For 15 crystals of space group Pmma, the question is which one reaches an effective electron mass of 0.73 mₑ within 0.01 mₑ. One candidate after another is calculated with PBEsol, using VASP. Known from earlier calculations, the band gap of the candidates is as follows.

```
candidate  band gap (eV)
RbAuTe              0.80
ZnCdSnO4            0.48
Sr2ZrHfO6           3.75
LuZrNO2             0.91
CsAuTe              1.06
AlHgNO              1.93
ScInN2              0.98
LaYAl2O6            3.93
YZrNO2              0.87
LuHfNO2             1.01
LaZrNO2             1.31
TlPbBrCl2           1.95
LaHfNO2             1.27
AgHgTeI             1.18
LaTiNO2             0.72
```

Among crystals of space group Pmma, a larger band gap has mostly gone with a larger effective electron mass in earlier results. The choice of candidate follows this.

1. Calculation begins with AgHgTeI, which gives 0.28 mₑ.
2. Because the last result is too low, LaYAl2O6 is chosen next for its larger band gap, 3.93 eV. It yields 0.73 mₑ.

With this value inside the tolerance, the search is complete after two runs.